The question for ZrO2 (Pca2_1) is at which strain along [001] under uniaxial stress its band gap reaches 3.90 eV, within 0.01 eV. We are answering it with PBEsol calculations in Quantum ESPRESSO. Only -1.2, 0, +1.2 and +2.4 % are open to us as settings for the runs.

At 0 %, the starting point, the result is 3.86 eV. This falls short of the target, and a single run gives no direction, so we added a run at +2.4 %. The result is 3.76 eV. A straight line through the last two runs reaches the target at about -1.0 %. The nearest setting we can use is -1.2 %, which gives 3.89 eV. This meets the target of 3.90 eV within the tolerance, and the search is finished.